Searching among crystals that contain tin for a wanted formation energy

We want to find, among 12 crystals that contain tin, a crystal with a formation energy of -1.5705 eV/atom, allowing 0.1000 eV/atom either way. The formation energy is calculated for one candidate after another with PBE in VASP.

Here is the mean nearest-neighbour distance for each candidate, as found in earlier calculations.

```
candidate,structure,mean nearest-neighbour distance (Å)
Si3SnO8,P3m1,1.64
SnSiO3,cubic perovskite,2.01
SnO2,C2/m,2.02
Mg3Sn3Se2S4,P2/c,2.67
SiGe3Sn4,P3m1,2.62
ZnSnO3,R-3,2.06
Si3Ge5SnPb,Cm,2.48
Mg2Cu4SiSn,P-6m2,2.47
SnPO3,P2_1/c,1.67
La4Mn2FeCoSn4,I-42m,2.86
K2SnAs2S6,P-3,2.49
BaAl2SnO6,Imm2,2.00
```

When we look at earlier results for crystals that contain tin, a larger mean nearest-neighbour distance tends to go with a higher formation energy. That gives us a sensible way to choose.

1. To begin, we take Si3Ge5SnPb, which gives 0.1204 eV/atom.
2. The result is above the target. Following the rule of thumb, we move to a smaller mean nearest-neighbour distance and choose SnPO3 (1.67 Å), which gives -1.7955 eV/atom.
3. We are below the target, so we go to BaAl2SnO6, whose mean nearest-neighbour distance of 2.00 Å is larger. This gives -2.3600 eV/atom.
4. Against our expectation, BaAl2SnO6 gives a result further from the target. Clearly more than the mean nearest-neighbour distance matters here, and we carry on. To bring the value up toward the target, we try Mg2Cu4SiSn, with a larger mean nearest-neighbour distance of 2.47 Å. The result is -0.0385 eV/atom.
5. A linear estimate from the last two results suggests a mean nearest-neighbour distance of about 2.16 Å. Among the crystals still left, ZnSnO3 is nearest, at 2.06 Å. Its result is -1.5054 eV/atom.

This lies within the tolerance, so the search ends with this crystal.